### Searching films with (0001) faces for a given work function

This page records a search among 14 films with (0001) faces for a work function of 4.297 eV (tolerance 0.050 eV). Each candidate was calculated individually with LDA as implemented in VASP 6.6.1.

For each candidate, the mean nearest-neighbour distance has already been calculated. These values are collected below.

```json
[
  {"candidate": "Al3Ni2(0001)", "crystal structure": "P-3m1", "film": "9.8 Å", "mean nearest-neighbour distance (Å)": 2.3792},
  {"candidate": "FeNi(0001)", "crystal structure": "–", "film": "8 Å, Fe at the surface", "mean nearest-neighbour distance (Å)": 2.4116},
  {"candidate": "In3Ni2(0001)", "crystal structure": "–", "film": "10 Å, In at the surface", "mean nearest-neighbour distance (Å)": 2.5915},
  {"candidate": "Fe3Ge(0001)", "crystal structure": "P6_3/mmc", "film": "6.1 Å", "mean nearest-neighbour distance (Å)": 2.4369},
  {"candidate": "NiCu(0001)", "crystal structure": "–", "film": "8 Å, Cu at the surface", "mean nearest-neighbour distance (Å)": 2.4188},
  {"candidate": "Mn3Ga(0001)", "crystal structure": "P6_3/mmc", "film": "8.1 Å", "mean nearest-neighbour distance (Å)": 2.3539},
  {"candidate": "La3Sc(0001)", "crystal structure": "P6_3/mmc", "film": "14.2 Å", "mean nearest-neighbour distance (Å)": 3.3650},
  {"candidate": "Ni(0001)", "crystal structure": "hcp", "film": "8.0 Å", "mean nearest-neighbour distance (Å)": 2.4088},
  {"candidate": "Te(0001)", "crystal structure": "P3_121", "film": "4.0 Å", "mean nearest-neighbour distance (Å)": 2.5926},
  {"candidate": "GaP(0001)", "crystal structure": "R-3m", "film": "18.9 Å", "mean nearest-neighbour distance (Å)": 2.2916},
  {"candidate": "In2Ni2Ge(0001)", "crystal structure": "–", "film": "10 Å, Ge at the surface", "mean nearest-neighbour distance (Å)": 2.5035},
  {"candidate": "LiHg3(0001)", "crystal structure": "P6_3/mmc", "film": "4.7 Å", "mean nearest-neighbour distance (Å)": 3.0221},
  {"candidate": "TaSi(0001)", "crystal structure": "P6_3/mmc", "film": "9.8 Å", "mean nearest-neighbour distance (Å)": 2.4480},
  {"candidate": "Ge(0001)", "crystal structure": "hcp", "film": "10.0 Å", "mean nearest-neighbour distance (Å)": 2.8422}
]
```

In earlier results for films with (0001) faces, crystals with a larger mean nearest-neighbour distance have mostly shown a smaller work function. This observation is used to choose among the candidates. Starting with FeNi(0001), the result is 5.653 eV. The next candidate is LiHg3(0001), selected for its larger mean nearest-neighbour distance of 3.0221 Å, since the previous value was too high. Its result is 4.234 eV. To raise the result, a candidate with a smaller mean nearest-neighbour distance is needed. Te(0001), at 2.5926 Å, gives 4.317 eV. The result falls within the tolerance, so this crystal is the one that was looked for, and the search ends after three runs.